Calculations with GPAW 26.7.0 at the PBE level are used to find the pressure at which CaMn2AsP (P3m1) has a density of 4.90 g/cm³ ± 0.03 g/cm³. No runs are provided outside the set 0, 2, 4 and 8 GPa.

At 0 GPa, the first calculation yields 4.35 g/cm³.

2 GPa is chosen next. The value so far is too low, and pressure raises the density. The run with 2 GPa gives 4.50 g/cm³.

The last two runs, joined by a straight line, give an estimate of 7.3 GPa. At 8 GPa, the nearest setting available, the result is 4.89 g/cm³.

This is within the tolerance, and the search ends.